Here the search runs over crystals, not settings: 11 point defects in crystals that contain sulfur, each calculated in turn with PBE in VASP, until one has a change in volume per atom of -3.36 % within 0.20 %. The table below lists the distance to the site's neighbours of every candidate, taken from earlier calculations.

```
candidate    crystal structure                      defect  mean distance to neighbours (Å)
CuAsS                     Pnma  Sb-doped, cell of 24 atoms                           2.6127
CdHgS2                    Pmm2                    16.7% As                           2.6655
Cu2S3O12                   R-3  Ni-doped, cell of 34 atoms                           1.9413
Hf2CS                     R-3m   P-doped, cell of 28 atoms                           2.6494
In2FeS4                 spinel  Ag-doped, cell of 28 atoms                           2.5171
CdPb2SeS2                 P3m1  Bi-doped, cell of 24 atoms                           2.9209
Cd2HgS3                   P3m1  Cu-doped, cell of 24 atoms                           2.3333
SnPb2S3                 P2_1/m  Cu-doped, cell of 24 atoms                           2.7914
Ta2Ag2Te3S3               Amm2  Zn-doped, cell of 30 atoms                           2.4670
Pt3Bi2S2                 I2_13   B-doped, cell of 28 atoms                           2.0302
Zn6Te5S                     Cm  Cd-doped, cell of 36 atoms                           2.8247
```

For point defects in crystals that contain sulfur, earlier results suggest that the change in volume per atom is mostly larger when the distance to the site's neighbours is larger. We let this guide the search.

Starting with Sb-doped CuAsS, we get a change in volume per atom of 1.91 %. That is too high, so the next crystal should have a smaller distance to the site's neighbours: Ni-doped Cu2S3O12, with 1.9413 Å. It gives -3.19 %. After two runs, Ni-doped Cu2S3O12 reaches -3.19 %, which meets the target of -3.36 %.